## The lattice parameter c of MoSiC2 (P-4m2) as a function of pressure

At which pressure does the lattice parameter c of MoSiC2 (P-4m2) reach 4.7598 Å, within 0.0020 Å? We answer this with AM05 calculations in Quantum ESPRESSO 7.5. The choice of settings is limited to 0, 2.5, 5 and 7.5 GPa.

The search begins at 0 GPa, with a result of 4.7736 Å.

So far the result is too high. We know that pressure usually shortens the lattice parameters. This points to 2.5 GPa as the next setting, which gives 4.7609 Å. The result lies within the tolerance, and the target of 4.7598 Å is met after two runs.